Search across crystals that contain ruthenium for a given net spin moment per atom

The aim is to find, among 9 crystals that contain ruthenium, one with a net spin moment per atom of 1.02 μB within 0.04 μB. Candidates are calculated one by one using PBE in VASP.

For reference, the table below lists the mean nearest-neighbour distance of every candidate, taken from earlier calculations.

```
candidate   structure  mean nearest-neighbour distance (Å)
Ta2IrRuO8        Cmmm                               2.0151
Co3Ru          Cmc2_1                               2.4906
Cr6PdRuN2      P4/mmm                               2.0703
AgRu          WC type                               2.7320
EuRu2Ge2       I4/mmm                               2.6242
Sc2RuBiO6          R3                               2.0845
Li4IrRuO6          C2                               2.0490
CaTiRuPbO6        I-4                               2.0912
BaSrHfRuO6      F-43m                               2.1876
```

The choice of candidate is guided by earlier results for crystals that contain ruthenium: in these, the mean nearest-neighbour distance and net spin moment per atom mostly rise together, so a larger mean nearest-neighbour distance points to a larger net spin moment per atom. For the first candidate, BaSrHfRuO6, the result is 0.20 μB. The last result is short of the target, so the search moves to EuRu2Ge2, which has a larger mean nearest-neighbour distance (2.6242 Å). It returns 1.37 μB. From the last two results, a linear estimate places the target at about 2.4936 Å in mean nearest-neighbour distance. Among those left, Co3Ru is nearest, with 2.4906 Å, and returns 0.99 μB. That matches the target within the tolerance, and the search stops.